The task for Ga8SeS7 (P3m1) is to find the pressure that brings its lattice parameter a to 3.609 Å, within 0.002 Å, using PBE+D3(BJ) calculations in GPAW. Runs can be done at 0, 0.5, 1 and 2 GPa only.

The search starts at 0 GPa, which gives 3.628 Å. Because pressure usually shortens the lattice parameters, a value that is too high means stepping toward 0.5 GPa. Result: 3.618 Å. From the last two runs, a linear estimate gives roughly 0.95 GPa. The closest setting that can be run is 1 GPa, and it yields 3.609 Å. Close enough to 3.609 Å. Done after three runs.